At which pressure does the band gap of BaHf2PbO6 (P4/mmm) reach 3.472 eV, within 0.010 eV? We answer this with PBE calculations in Quantum ESPRESSO. Structure relaxation was done separately, with PBEsol, before these runs. The choice of settings is limited to 0, 2.5, 5 and 7.5 GPa.

The search begins at 0 GPa, with a result of 3.447 eV.
The first result, taken at an end of the range, was too low. This leaves only one direction open. Running with 2.5 GPa gives 3.504 eV.
The target of 3.472 eV falls between the results for 0 GPa and 2.5 GPa. These are neighbouring settings, and no setting between them is available. Neither result is close enough. The nearest is 0 GPa, with 3.447 eV, and a straight line between the two results reaches the target at roughly 1.1 GPa.